This search looks for the biaxial strain in the (10-10) plane that brings the minimum optical phonon frequency of GeTe (R3m) to 88 cm⁻¹ within 2 cm⁻¹. All runs use r2SCAN in VASP 6.6.1. Runs are possible at -2.4, -1.6, -0.8 and 0 % only, so the answer has to be one of these settings.

A first run is made at 0 % and gives 105 cm⁻¹. With the first setting already at the limit of the range and its result too high, every remaining candidate lies on one side. Next in line is -1.6 %, with a result of 87 cm⁻¹. Here the target of 88 cm⁻¹ is met within the tolerance, after two runs in total. By interpolating between the runs, the setting that gives exactly 88 cm⁻¹ comes to about -1.511 %.